This brief records a search among 8 crystals that contain lanthanum for a band gap of 3.672 eV (tolerance 0.100 eV). Each candidate is calculated in turn with VASP at the PBEsol level. The table below lists the mean nearest-neighbour distance of each candidate, taken from previous calculations.

| candidate | structure | mean nearest-neighbour distance (Å) |
|---|---|---|
| La3YN | Pm-3m | 2.7810 |
| La4Se3SO2 | Pmc2_1 | 2.5869 |
| LaB2BrO4 | P-1 | 1.6783 |
| LaScAu2O4 | C2/m | 2.0574 |
| LaAlO3 | C2/m | 1.9565 |
| La2CrFeO6 | R-3 | 2.0319 |
| LaNdAg2O4 | I-4m2 | 2.3565 |
| NaLaMoO5 | P4/nmm | 2.0445 |

Earlier results for crystals that contain lanthanum show that those with a larger mean nearest-neighbour distance mostly have a smaller band gap. This relation guides the choice of the next candidate.

The search starts with LaNdAg2O4, and the result is 0.000 eV. The value lies below the target. Moving to a smaller mean nearest-neighbour distance, the next choice is LaB2BrO4 (mean nearest-neighbour distance: 1.6783 Å), with the result 3.679 eV. Since the value is sufficiently close to the target of 3.672 eV, this is the crystal that was being looked for. The search required two runs.